Calculations with PET-OMAD-S in UPET 0.3.1 are used to search 13 crystals of space group R-3. The target is a shear modulus of 29.7 GPa, with a tolerance of 3.0 GPa. One candidate is calculated at a time.

For each candidate, the mean nearest-neighbour distance has already been calculated. We collect these values here.

| candidate | mean nearest-neighbour distance (Å) |
|---|---|
| TiZnO3 | 1.897 |
| Li2WGeO6 | 1.906 |
| MgSiO3 | 1.818 |
| MgTiS3 | 2.407 |
| Pd2PtTe6 | 2.707 |
| HfAg2MoO6 | 2.018 |
| Mg6WSO12 | 1.862 |
| In6MoO12 | 2.021 |
| MgSiS3 | 2.339 |
| ZrCu2WO6 | 1.959 |
| La2ZnNiSe6 | 2.553 |
| Li2TaNbO6 | 1.982 |
| NaNbO3 | 1.989 |

Among crystals of space group R-3, a larger mean nearest-neighbour distance mostly goes with a lower shear modulus. We use this to guide the search.

The first candidate is NaNbO3. Its shear modulus comes out as 38.3 GPa. The result lies above the target. We therefore turn to a crystal with a larger mean nearest-neighbour distance: In6MoO12, at 2.021 Å. Its value is 64.8 GPa. Against expectation, In6MoO12 moved away from the target. The mean nearest-neighbour distance is a useful guide, but not a complete one. We proceed. Since the result is too high, I moved to a crystal with a larger mean nearest-neighbour distance, namely MgSiS3 (2.339 Å), which gives 44.2 GPa. A linear estimate from the last two results points to a mean nearest-neighbour distance near 2.563 Å. The closest candidate left is La2ZnNiSe6, with 2.553 Å. Its value is 18.1 GPa. A straight line through the last two results puts the target at a mean nearest-neighbour distance of about 2.458 Å. Of the remaining candidates, MgTiS3 comes nearest, at 2.407 Å. It gives 31.2 GPa. With this result the target is met. The search ends here.